The aim here is to find the biaxial strain in the (001) plane at which LiPN2 (I-42d) has an effective hole mass of 1.27 mₑ, within 0.01 mₑ, using optB88-vdW calculations in VASP. Calculations can be carried out only at -1.5, -1, -0.5 and 0 %, so any answer is restricted to these settings.

The first run, at −0.5 %, gives 1.31 mₑ.

The result exceeds the target. To establish the direction, a further run is made at −1 %, returning 1.35 mₑ.

A linear estimate from the last two results puts the target at roughly 0.00 %, so the next run is at 0 %. It gives 1.27 mₑ.

The result is close enough to 1.27 mₑ, and the search stops here after three runs.